**Adjusting thickness of a film with (010) faces to reach a set mean nearest-neighbour distance in TaNbCN (Cm)**

At which thickness of a film with (010) faces would the mean nearest-neighbour distance of TaNbCN (Cm) come to 2.1494 Å, within 0.0020 Å? This was determined by PBE calculations in GPAW 26.7.0. The set of settings at which runs could be made was restricted to 4.5, 6, 7.5 and 9 Å.

The first run, at 4.5 Å, gave 2.0981 Å. The first run sat at one end of the range of settings and fell short of the target. With settings left on one side only, 7.5 Å was chosen next. It gave 2.1379 Å.

Continuing in the same direction, the next run was made at 9 Å. The result was 2.1481 Å. This met the tolerance, and no further runs were needed. In total, three runs were made.